We search for the pressure that brings the minimum direct gap of Ga2Cu2Se3S (C2) to 1.611 eV ± 0.010 eV, using HSE06 in the unnamed plane-wave code. No settings other than 0, 1, 2, 3 and 4 GPa can be run.

At 0 GPa, the first calculation yields 1.551 eV. Since the first run, at the extreme setting, came out too low, the search can only move in one direction. 2 GPa comes next and gives 1.665 eV. The last two runs, joined by a straight line, point to about 1.1 GPa. At 1 GPa, the nearest setting available, the result is 1.609 eV. The tolerance is met, and the search concludes.